The aim is to find the biaxial strain in the (001) plane at which the minimum direct gap of AlGa2SbAs2 (Cm) reaches 0.88 eV, within 0.01 eV. Calculations with r2SCAN in VASP 6.6.1 are used to answer this. Only the settings -2, -1, 0, +1 and +2 % were available for the runs.

The first run, at 0 %, gives 1.00 eV.

The value is above the target. Since one run alone does not indicate the direction, a second calculation follows at -2 %, yielding 1.07 eV.

The result moved away from the target, and the search turns to +1 %, on the opposite side, which yields 0.95 eV.

From the last two runs, a linear estimate puts the target at about +2.7 %. The closest setting available is +2 %, and there the result is 0.87 eV.

The result lies within the tolerance, and the search is complete after four runs.